Selecting one of the elemental crystals by elastic constant C13

Using UPET with PET-OMat-S, the elastic constant C13 is calculated for candidates from 10 elemental crystals, one at a time, until one reaches 19 GPa within 3 GPa.

Earlier calculations give the following values of mean nearest-neighbour distance for the candidates.

<table>
<tr><th>candidate</th><th>structure</th><th>mean nearest-neighbour distance (Å)</th></tr>
<tr><td>Y</td><td>P6_3/mmc</td><td>3.5595</td></tr>
<tr><td>Hf</td><td>P6/mmm</td><td>2.9527</td></tr>
<tr><td>Al</td><td>hcp</td><td>2.8227</td></tr>
<tr><td>Ir</td><td>hcp</td><td>2.7316</td></tr>
<tr><td>Gd</td><td>hcp</td><td>3.5579</td></tr>
<tr><td>Mg</td><td>P6_3/mmc</td><td>3.1766</td></tr>
<tr><td>Ga</td><td>I4/mmm</td><td>2.9868</td></tr>
<tr><td>Na</td><td>I4/mmm</td><td>3.6337</td></tr>
<tr><td>Cu</td><td>hcp</td><td>2.5509</td></tr>
<tr><td>Pa</td><td>I4/mmm</td><td>3.1502</td></tr>
</table>

Previous results show a tendency, within elemental crystals, for a larger mean nearest-neighbour distance to go with a lower elastic constant C13. This informs the order in which candidates are examined. Starting with Cu gives an elastic constant C13 of 92 GPa. This is too high, so a crystal with a larger mean nearest-neighbour distance comes next: Ga, whose mean nearest-neighbour distance is 2.9868 Å. It gives 41 GPa. A straight line through the two most recent results gives an estimated mean nearest-neighbour distance of 3.1748 Å for the target. Mg, whose mean nearest-neighbour distance of 3.1766 Å is the nearest available, gives 15 GPa. Drawing a straight line through the two latest results gives a mean nearest-neighbour distance of about 3.1474 Å. Pa, with 3.1502 Å, is the nearest of those remaining and gives 20 GPa. This meets the target of 19 GPa to within tolerance, and the search among the crystals ends.